**Tuning InCuTe2 (R3m) to a target volume per atom by way of the biaxial strain in the (0001) plane**

For InCuTe2 (R3m), the biaxial strain in the (0001) plane is varied until the volume per atom is 30.078 Å³ within 0.060 Å³. Each run is a PBEsol calculation in CP2K. Possible settings: -1.6, -0.8, 0, +0.8 and +1.6 % only.

Starting at 0 %: 30.413 Å³. Next run: -0.8 %, chosen because the value is too high and stretching a crystal usually gives it more volume. It gives 30.104 Å³. The search ends with this run, as the result lies within the tolerance.